For Ag2AuPd (Pmm2), the biaxial strain in the (001) plane is varied until the calculated volume per atom equals 15.685 Å³ within 0.020 Å³. All runs use PBEsol in VASP. Calculations are available only at the settings -3, -2, -1 and 0 %.

The initial run is made at 0 % and gives 16.111 Å³.

The value so far is too high. Since stretching a crystal usually gives it more volume, the next run used -2 %, which gave 15.814 Å³.

A linear estimate from the last two results places the target near -2.9 %. The closest setting that can be used is -3 %, and it yields 15.690 Å³.

That result is within the tolerance, and the search is complete after three runs.